We searched 9 aluminium-doped crystals for a substitution energy of 1.191 eV within 0.070 eV, running PBEsol in GPAW 26.7.0 on one candidate at a time. Each candidate's change in volume per atom, taken from earlier calculations, is given in the table.

| candidate | crystal structure | defect | change in volume (%) |
|---|---|---|---|
| TiSiC2 | P3m1 | Al-doped, cell of 36 atoms | 0.6 |
| Si3Sn | P-4m2 | Al-doped, cell of 32 atoms | -1.1 |
| Si5SnC6 | Cm | Al-doped, cell of 24 atoms | 1.2 |
| Si2GeC | P3m1 | Al-doped, cell of 36 atoms | -1.0 |
| SnC | zinc blende | Al-doped, cell of 32 atoms | -1.5 |
| K4ZnAsP | R3m | Al-doped, cell of 28 atoms | 1.9 |
| ZnS | P6_3mc | Al-doped, cell of 36 atoms | 1.1 |
| WGe2 | I4/mmm | Al-doped, cell of 27 atoms | -0.2 |
| TaWSi2Ge2 | Amm2 | Al-doped, cell of 36 atoms | 0.1 |

In earlier results for aluminium-doped crystals, the substitution energy was mostly higher when the change in volume per atom was larger. The candidates were chosen with this in mind.

The first candidate was Al-doped Si5SnC6, with a substitution energy of 1.388 eV. Since the result was too high, we chose Al-doped ZnS, with a smaller change in volume per atom of 1.1 %. It gave 1.168 eV. This was the crystal being looked for, and the search ended there.